Search over pressure for a target mean nearest-neighbour distance of TiTaPd2Si4 (Pm)

The target is a mean nearest-neighbour distance of 2.474 Å for TiTaPd2Si4 (Pm), with a tolerance of 0.002 Å. The setting varied is pressure, and each point is calculated with r2SCAN in the unnamed code. Calculations are available only at 0, 2.5, 5 and 10 GPa.

The search begins at 10 GPa, with a result of 2.442 Å. The search moves to 2.5 GPa, because the value is too low and pressure usually brings the atoms closer together. The result there is 2.474 Å. That matches the target of 2.474 Å within the tolerance, and the search stops here.